The question was which of 10 films with (110) faces had an ionisation energy of 4.9 eV, within 0.1 eV. We calculated the ionisation energy one candidate at a time, with RPBE in GPAW. We did not relax the structures in these runs. That had been done beforehand with PBE.

Here is the band gap for each candidate, as known from earlier calculations.

| candidate | crystal structure | film | band gap (eV) |
|---|---|---|---|
| ZrSnSe4(110) | Imma | 10.9 Å | 0.60 |
| NaAgO(110) | half-Heusler | 6.0 Å | 0.50 |
| ZrTiO4(110) | Pmc2_1 | 7.2 Å | 3.31 |
| MgO(110) | – | 10 Å, Mg at the surface | 2.11 |
| SiCO4(110) | C222_1 | 13.5 Å | 3.13 |
| BeS(110) | zinc blende | 5.2 Å | 3.92 |
| Mg5Zn2O7(110) | – | 10 Å, Zn at the surface | 1.20 |
| CsKF2(110) | P4/mmm | 8.8 Å | 4.22 |
| SnPbTe2(110) | P4/mmm | 19.4 Å | 0.68 |
| AlAs(110) | zinc blende | 22.3 Å | 1.04 |

Earlier results for films with (110) faces showed that those with a larger band gap mostly had a higher ionisation energy. We used that to guide the choice.

1. The first candidate was SnPbTe2(110), and its ionisation energy came out as 4.2 eV.
2. Since the result was below the target, we moved to a larger band gap and took Mg5Zn2O7(110) (1.20 eV), which gave 5.5 eV.
3. Joining the last two results with a straight line, we put the target at a band gap of roughly 0.96 eV. We took AlAs(110), the closest one left at 1.04 eV, and got 5.1 eV.

Here is how this one ended. We were aiming for 4.9 eV, and by then the results and the search rule had narrowed the band gap to the range from 0.68 eV to 1.04 eV. None of the candidates still untried fell inside it, so the search stopped. The closest value came from AlAs(110), with 5.1 eV.